### Exercise: the biaxial strain in its plane that gives MoTe2 (single layer) a chosen work function

Find the biaxial strain in its plane at which MoTe2 (single layer) has a work function of 4.406 eV, within 0.010 eV. The runs use PBEsol in VASP 6.6.1. We may compute the crystal at -1.6, -0.8, 0, +0.8 and +1.6 % and at no other setting.

The first run, at 0 %, gives 4.508 eV.

One run above the target fixes no direction, so a second is made at -1.6 %, giving 4.411 eV.

This is within the tolerance, and the search stops here, after two runs.